# Transverse strain of TiMoSi4 (Amm2) as a function of strain along [100] under uniaxial stress

Calculations with PET-OMAD-S in UPET 0.3.1 locate the strain along [100] under uniaxial stress that brings the transverse strain of TiMoSi4 (Amm2) to -0.844 %, within 0.080 %. The runs are restricted to -1.6, -0.8, +0.8 and +1.6 %.

Run one, at -0.8 %, gives 0.349 %. With the current value too high, the search moves to +0.8 %, because a crystal that is stretched in one direction usually shrinks across it. This setting gives -0.420 %. A straight line through the last two runs reaches the target at about +1.68 %, and the nearest available setting, +1.6 %, gives -0.841 %. This meets the target within the tolerance and concludes the search.